To find which of 11 crystals of three elements reaches a mean nearest-neighbour distance of 2.03 Å within 0.03 Å, the candidates are calculated in turn with HSE12s in the unnamed plane-wave code.

The following table gives the mean atomic mass of every candidate, which is known in advance.

| candidate | structure | mean atomic mass (u) |
|---|---|---|
| SrPdAs | P6_3/mmc | 89.7 |
| Nb2CrMo3 | R-3m | 87.6 |
| TiMo3N4 | P-3m1 | 49.0 |
| VMo3N4 | P-3m1 | 49.4 |
| Ag7AuSn | Imm2 | 119.0 |
| In4CoPd | P4/mmm | 104.1 |
| NiAgO2 | R-3m | 49.6 |
| TaNb7N8 | P-6m2 | 59.0 |
| MgGa3Pt | I4mm | 85.7 |
| TiTaMo4 | Cmmm | 102.1 |
| SrZn2O3 | Cmmm | 44.4 |

In earlier results for crystals of three elements, the mean nearest-neighbour distance mostly rises with the mean atomic mass, so that a higher mean atomic mass goes with a larger mean nearest-neighbour distance. The candidates are chosen accordingly.

1. The first crystal to be calculated is MgGa3Pt, and the result is 2.59 Å.
2. To bring the value down, the next candidate should have a lower mean atomic mass. The choice is SrZn2O3, at 44.4 u, which gives 2.04 Å.

The search is complete after two runs, because this crystal matches the target within the tolerance.